I looked for a crystal among 12 crystals of four elements whose maximum zone-centre phonon frequency without LO shift is 288.66 cm⁻¹ to within 20.00 cm⁻¹, computing one at a time with PET-OMat-S in UPET 0.3.1. Previous calculations provide the mean nearest-neighbour distance for each candidate, listed below.

| candidate | structure | mean nearest-neighbour distance (Å) |
|---|---|---|
| Cd2Hg2Te3Se | Pmmm | 2.991 |
| Ti3VSi3Ge | Pm | 2.489 |
| Sc2AlInN4 | P3m1 | 2.040 |
| Ag3Au2PdSn2 | Pm | 2.923 |
| Hf4PtSnC4 | P3m1 | 2.206 |
| Li2AlGaO4 | C2/m | 1.992 |
| In2Co3Pd3Sn2 | Pmm2 | 2.583 |
| Mg2GaCuSe4 | I-42m | 2.493 |
| ZrHfSn2O8 | Pm | 1.999 |
| Ti5TaSi2C4 | P-3m1 | 2.222 |
| Lu2FeRuSi2 | P-4m2 | 2.551 |
| Cs2KLiCl4 | P4mm | 2.881 |

For crystals of four elements, previous calculations show mean nearest-neighbour distance and maximum zone-centre phonon frequency without LO shift mostly moving in opposite directions: a larger mean nearest-neighbour distance, a lower maximum zone-centre phonon frequency without LO shift. The choice follows from that.

1. The first candidate is Ag3Au2PdSn2, with a maximum zone-centre phonon frequency without LO shift of 148.45 cm⁻¹.
2. Fell short. Next, In2Co3Pd3Sn2, whose mean nearest-neighbour distance is smaller at 2.583 Å, gives 277.71 cm⁻¹.

It matches 288.66 cm⁻¹, which ends the search after two runs.